This part asks at which pressure the Fermi velocity of Pt3Sn (Cu3Au type) comes to 3.302 ×10⁵ m/s, with a tolerance of 0.006 ×10⁵ m/s. To answer this, calculations were run with r2SCAN in the unnamed code. Only a fixed set of settings is available for the runs, namely 0, 2, 4 and 8 GPa.

The value at 8 GPa, the first setting tried, is 3.358 ×10⁵ m/s. Since the first result was too high and it came from the setting at the very end of the range, the search had to move in the only direction left. This led to 4 GPa, which gave 3.301 ×10⁵ m/s. This is within the tolerance of the target, so the search ends here.